Looking through crystals of space group P3m1 for a target maximum zone-centre phonon frequency without LO shift

To find, among 12 crystals of space group P3m1, the one with a maximum zone-centre phonon frequency without LO shift of 284.26 cm⁻¹, within 20.00 cm⁻¹, I calculated the candidates one by one using PET-OMat-S in UPET 0.3.1.

From earlier calculations, the volume per atom of each candidate is already known, as the table below shows.

\begin{tabular}{lr}
\hline
candidate & volume per atom (Å³) \\
\hline
YScGaN3 & 11.99 \\
ZrSi5Ge6 & 23.02 \\
Hg2Pb2SeS3 & 32.36 \\
TaNbMo2C2 & 13.34 \\
Co2AgRh & 13.55 \\
In3NiAg & 20.61 \\
Co7Pd3 & 12.39 \\
NiPtRh2 & 13.86 \\
Al2BAs2P & 19.50 \\
TiCo8Mo3 & 12.07 \\
WSiN2 & 10.56 \\
NiAgAu4Sn6 & 22.68 \\
\hline
\end{tabular}

For crystals of space group P3m1, earlier results show the volume per atom and maximum zone-centre phonon frequency without LO shift mostly move in opposite directions: where the volume per atom is larger, the maximum zone-centre phonon frequency without LO shift is mostly lower. That guided the choice.

The search began with TiCo8Mo3, at 384.71 cm⁻¹.

Being too high, the result pointed to a crystal with a larger volume per atom. That was NiPtRh2, at 13.86 Å³, with a result of 246.47 cm⁻¹.

The last two results, joined by a straight line, point to a volume per atom of about 13.37 Å³. Among the remaining crystals TaNbMo2C2 is closest, with 13.34 Å³, and it gave 633.13 cm⁻¹.

That is too high, so next I took a crystal with a larger volume per atom: Co2AgRh, whose volume per atom is 13.55 Å³. It gave 283.77 cm⁻¹.

That matches 284.26 cm⁻¹, so this crystal is the one the search was after.